**Screening crystals that contain sulfur for a target bulk modulus**

The search covers 12 crystals that contain sulfur for a bulk modulus of 72 GPa ± 2 GPa. Each candidate is calculated separately with PBEsol in the unnamed plane-wave code.

The volume per atom of each candidate is known from earlier calculations and is listed below.

<table>
<tr><th>candidate</th><th>structure</th><th>volume per atom (Å³)</th></tr>
<tr><td>La2TaNbS8</td><td>C2</td><td>22.642</td></tr>
<tr><td>GeSnSeS</td><td>R3m</td><td>22.814</td></tr>
<tr><td>Ni3SO6</td><td>R3</td><td>9.007</td></tr>
<tr><td>Be2GaCuS4</td><td>I-42m</td><td>16.131</td></tr>
<tr><td>Cd5TeSe2S2</td><td>I-4m2</td><td>27.790</td></tr>
<tr><td>Cd4HgS5</td><td>I-4</td><td>24.827</td></tr>
<tr><td>Be4CdSe2S3</td><td>R3m</td><td>17.118</td></tr>
<tr><td>Ag2HgSnTe3S</td><td>Cc</td><td>30.360</td></tr>
<tr><td>NaBiS2</td><td>Cccm</td><td>23.134</td></tr>
<tr><td>TaCu3S4</td><td>I-42m</td><td>18.159</td></tr>
<tr><td>LaNbS4</td><td>C2/c</td><td>22.631</td></tr>
<tr><td>SrCu2S2</td><td>I4/mmm</td><td>17.144</td></tr>
</table>

Among crystals that contain sulfur, a larger volume per atom has mostly gone with a lower bulk modulus in earlier results. The search uses this to choose candidates.

1. Candidate one, GeSnSeS, yields 49 GPa.
2. SrCu2S2 follows, chosen for its smaller volume per atom of 17.144 Å³. Result: 81 GPa.
3. Estimating linearly, the target corresponds to a volume per atom of about 18.739 Å³. TaCu3S4, at 18.159 Å³, is run next and gives 93 GPa.
4. TaCu3S4 shifted the value the wrong way. Volume per atom does not account for everything here. To bring the value down, LaNbS4 (volume per atom 22.631 Å³, so larger) is tried: 73 GPa.

With this result inside the tolerance, this crystal is the answer. The search ends.